Which strain along [100] under uniaxial stress gives Ni3Sn2Bi2 (Cm) the right density

So, for Ni3Sn2Bi2 (Cm): which strain along [100] under uniaxial stress brings its density to 9.801 g/cm³, to within 0.009 g/cm³? We'll work it out with PBE, using CP2K. We can only run it at -2, -1, 0, +1 and +2 %, so those are the settings to pick from.

Our first run is at 0 %, and it comes out at 9.707 g/cm³. We know that stretching a crystal usually lowers its density. With the current value too low, the sensible next step is -2 %, and that gives 9.796 g/cm³. So we're within the tolerance, and that ends the search.